# Step by step: choosing the biaxial strain in the (001) plane for a wanted maximum atomic spin moment in Mn3Al (I4/mmm)

Using PBEsol in Quantum ESPRESSO, we will search for the biaxial strain in the (001) plane at which the maximum atomic spin moment of Mn3Al (I4/mmm) comes to 2.517 μB, allowing a deviation of 0.008 μB. You cannot pick any value you like here. Runs are possible at -2, -1, 0, +1 and +2 %, and at no other settings.

To begin, a run at 0 % yields 2.451 μB. Too low so far. One run is not enough to tell the direction, so the next calculation is at -1 %, giving 2.406 μB. From the last two runs, a linear estimate puts the target at roughly +1.5 %. We take +1 %, the nearest available setting, and obtain 2.499 μB. That moved toward the target but fell short. The next run is at +2 %, further along, and gives 2.538 μB. At the end we have to accept that no setting fits. The target, 2.517 μB, falls between the results for the neighbouring settings +1 % and +2 %, and neither is within the tolerance. Closest is +1 %, at 2.499 μB. If we join the two results with a straight line, it crosses the target at about +1.5 %.